# The band gap across films that contain aluminium: finding a match to a target

The task is to find, among 13 films that contain aluminium, a crystal whose band gap is 1.255 eV to within 0.080 eV. Candidates are computed one by one with PBEsol in VASP. We already have the mean nearest-neighbour distance for each candidate from previous calculations:

| candidate | crystal structure | film | mean nearest-neighbour distance (Å) |
|---|---|---|---|
| Al2Ru(110) | I4/mmm | 17.7 Å | 2.5507 |
| Al4GaP5(100) | Imm2 | 3.9 Å | 2.2897 |
| Al2InSb3(010) | Imm2 | 13.3 Å | 2.6875 |
| Al2In3P5(11-20) | R3m | 4.0 Å | 2.3921 |
| MnAlNi2(110) | Heusler | 4.0 Å | 2.4130 |
| AlCuRu(110) | half-Heusler | 6.0 Å | 2.4139 |
| AlAgSe2(110) | I-42d | 6.3 Å | 2.4058 |
| TiAlRu2(110) | Heusler | 4.3 Å | 2.4729 |
| AlGa2N3(010) | Immm | 4.2 Å | 2.0495 |
| LiAl3(111) | Cu3Au type | 4.6 Å | 2.8131 |
| GaAlN2(100) | Pca2_1 | 5.4 Å | 1.8111 |
| AlInAg2Se4(100) | I-4 | 9.0 Å | 2.4349 |
| AlGaS3(001) | C2/m | 13.5 Å | 2.2620 |

For films that contain aluminium, previous results suggest that the band gap is mostly smaller where the mean nearest-neighbour distance is larger. The choice is guided by this. We calculate Al2In3P5(11-20) first and obtain 1.894 eV. Too high. The next candidate, Al2Ru(110), has a larger mean nearest-neighbour distance (2.5507 Å) and gives 0.000 eV. Fitting a straight line to the last two results gives a mean nearest-neighbour distance of about 2.4456 Å for the target. The best match left is AlInAg2Se4(100), with 2.4349 Å, and it gives 0.638 eV. Since this falls short, we choose a candidate with a smaller mean nearest-neighbour distance, namely AlAgSe2(110) (2.4058 Å). Its result is 1.286 eV. The search is therefore over: this crystal meets the requirement.